How I picked one of the crystals of space group Pmma for its density

I searched 11 crystals of space group Pmma for a density of 6.113 g/cm³, with a tolerance of 0.300 g/cm³, calculating one candidate at a time with PET-OMAD-S in UPET.

These are the candidates and their mean atomic mass, which I already had.

```
candidate	mean atomic mass (u)
HfTiW2O8	60.2
ZrTaN2	75.0
AgHgTeI	140.7
VPt	123.0
Re3W	185.6
ScTi	46.4
ZrHfTa2W2	166.5
PtSi	111.6
LuScAl2O6	37.0
HfTiGe2	92.9
ZrHfSi4	63.7
```

Earlier results for crystals of space group Pmma suggest that the density is mostly higher when the mean atomic mass is higher. That guided my choice. The first candidate is HfTiW2O8, and its density comes out as 8.836 g/cm³. This is too high, so a crystal with a lower mean atomic mass is next: LuScAl2O6, with 37.0 u. It gives 6.302 g/cm³. This is the one, and the search ends here.